Selecting from crystals of space group F-43m by density

We are given 11 crystals of space group F-43m. We look for one whose density equals 6.6 g/cm³ to within 0.3 g/cm³. Each candidate is calculated separately with PBE in VASP. The table below gives the known mean atomic mass of every candidate.

| candidate | mean atomic mass (u) |
|---|---|
| HoHgF4 | 74 |
| KBaLaWO6 | 60 |
| AuBiCl4 | 91 |
| NaB2 | 15 |
| TaPtSe4 | 115 |
| LiTmH4 | 30 |
| ZrHfP4 | 66 |
| Na4BI | 38 |
| Ge | 73 |
| Li4PbBi | 74 |
| MgTe5 | 110 |

Among crystals of space group F-43m, a higher mean atomic mass mostly goes with a higher density. This is known from earlier results. It helps us choose the next candidate.

The search begins with LiTmH4, which gives 6.0 g/cm³. The result falls short of the target. The next candidate should have a higher mean atomic mass. We take Na4BI, whose mean atomic mass is 38 u, and obtain 2.1 g/cm³. For Na4BI, the value went the wrong way. So the mean atomic mass does not fully determine the outcome. The search goes on. We are below the target. We therefore move to a higher mean atomic mass. The candidate AuBiCl4 has 91 u and gives 6.5 g/cm³. The tolerance is met. We have found the crystal after three runs.